The aim is a mean nearest-neighbour distance of 1.9558 Å for Na2PdC2 (P-3m1), within 0.0020 Å, and the biaxial strain in the (0001) plane needed for it is determined by calculation (PET-OMat-S, UPET 0.3.1). For this question, results can be obtained at -1.2, 0, +1.2 and +2.4 % only.

A first run was made at 0 %, giving 1.9693 Å. Because stretching a crystal usually moves its atoms apart, a value that is too high indicates on which side the next setting should lie. The run is therefore made with −1.2 %. It gives 1.9572 Å. As the target is reached within the tolerance, the search is stopped. Two runs were made in all.